Finding the share of B replaced by P at which ScTaB4 (Pmmm) reaches a target lattice parameter a

At what share of B replaced by P is the lattice parameter a of ScTaB4 (Pmmm) 3.090 Å, to within 0.004 Å? We find out with MACE-MPA-0 calculations in MACE 0.3.16. Runs are possible only at 0, 6.25, 12.5 and 25 %.

We start at 25 % and get 3.179 Å. The first run sits at an end of the available range, and its value is too high. This leaves settings on one side only. The next run uses 12.5 % and gives 3.150 Å. The last step went the right way but not far enough, so the next run goes on to 6.25 %. It gives 3.121 Å. The change points the right way but falls short. We continue to 0 % and get 3.091 Å. The result is close enough to the target of 3.090 Å. The search stops here.